### Which of the crystals of space group Pmn2_1 that contain carbon has the wanted density of states near the Fermi level

We are looking for a density of states near the Fermi level of 0.59 states/eV per atom, within 0.01 states/eV per atom, among 9 crystals of space group Pmn2_1 that contain carbon. The density of states near the Fermi level is calculated for one crystal at a time, with PBEsol in Quantum ESPRESSO 7.5.

Earlier calculations give the volume per atom for each candidate, as listed here.

\begin{tabular}{lr}
\hline
candidate & volume per atom (Å³) \\
\hline
WSiC2 & 11.46 \\
ZrSiSnC & 16.67 \\
HfTiSiC & 13.47 \\
Mo2SiC & 12.60 \\
TaSiSnC & 15.34 \\
CrCS & 10.73 \\
SnGeSiC & 16.80 \\
SiSnPbC & 19.90 \\
TiSiSnC & 15.17 \\
\hline
\end{tabular}

Earlier results for crystals of space group Pmn2_1 that contain carbon show that those with a larger volume per atom mostly have a lower density of states near the Fermi level. We use this to guide the choice. Starting with TaSiSnC, we get 0.46 states/eV per atom. Being below the target, the result points to a smaller volume per atom. For Mo2SiC (volume per atom 12.60 Å³), the calculation gave 0.59 states/eV per atom. This crystal meets the target, and we have found it after two runs.